Calculations with r2SCAN in the unnamed code are used to identify which of 10 films with (010) faces reaches a density of states near the Fermi level of 0.438 states/eV per atom, within 0.010 states/eV per atom. The candidates are treated one at a time. The table below lists the candidates together with their mean nearest-neighbour distance, as obtained in earlier calculations.

| candidate | crystal structure | film | mean nearest-neighbour distance (Å) |
|---|---|---|---|
| AlWO4(010) | P2_1/c | 4.5 Å | 1.81 |
| HfPtGe2(010) | Pmn2_1 | 11.5 Å | 2.61 |
| MoAs2(010) | C2/m | 8.2 Å | 2.54 |
| InSn(010) | Cmme | 4.6 Å | 3.10 |
| Nb4CN(010) | P2_1/m | 6.2 Å | 2.09 |
| TiNbSiGe(010) | Cm | 7.2 Å | 2.58 |
| TiRuO4(010) | Cmmm | 9.9 Å | 1.91 |
| Fe2CoNi3B6(010) | – | 9 Å, Co at the surface | 1.92 |
| Ta2VC3(010) | Immm | 6.5 Å | 2.11 |
| TaWMo2(010) | Cmm2 | 11.4 Å | 2.71 |

For films with (010) faces, earlier work suggests a general tendency: where the mean nearest-neighbour distance is larger, the density of states near the Fermi level is mostly higher as well. The search makes use of this.

For Nb4CN(010), the first crystal examined, the result is 0.777 states/eV per atom. The result exceeds the target, and the search turns to a smaller mean nearest-neighbour distance. The choice is AlWO4(010), at 1.81 Å, which yields 0.176 states/eV per atom. The target should lie near a mean nearest-neighbour distance of 1.93 Å, by a straight line through the last two results. Fe2CoNi3B6(010) has 1.92 Å, the nearest value left. The calculation gives 0.444 states/eV per atom. This is the crystal the search was meant to find, and it took three runs to reach it.